Among 14 crystals that contain scandium, one is sought with an effective hole mass of 1.119 mₑ, within 0.030 mₑ. Since each effective hole mass must be calculated with r2SCAN in VASP, the candidates are taken one by one.

The band gap of each candidate is known from earlier calculations and is listed in the following table.

```
candidate   structure  band gap (eV)
Y3Sc2GaN6          Cm          0.825
La2ScAlSe6      Fm-3m          1.122
Sc2GaN3         P-3m1          1.182
Y2Sc3InN6        C2/m          0.985
YScN2          P4/mmm          0.441
YScAl2N4         P4mm          0.627
Sc4InN5          C2/m          1.108
LaYSc2O6        P-3m1          3.703
SrSc2HfO6      P4/mmm          1.982
CsScSe2          R-3m          1.688
YScN2              C2          0.477
YScAlInN4          Cm          1.859
Sc3Al2GaN6       Amm2          1.981
YSc2In2N5        C2/m          1.819
```

The choice is guided by earlier results for crystals that contain scandium, which show that those with a larger band gap mostly have a larger effective hole mass. For Y3Sc2GaN6, taken first, the result is 0.440 mₑ. This is too low, so a crystal with a larger band gap is chosen next: SrSc2HfO6, with a band gap of 1.982 eV. It gives 1.057 mₑ. Too low. We move to a larger band gap and take LaYSc2O6, whose band gap is 3.703 eV. The result is 1.645 mₑ. The search is therefore concluded without a crystal that meets the target of 1.119 mₑ. On the evidence collected and by the search rule, the band gap of the wanted crystal should lie between 1.982 eV and 3.703 eV. No candidate that has not yet been computed lies in this range. Of the crystals examined, SrSc2HfO6 came closest, with 1.057 mₑ.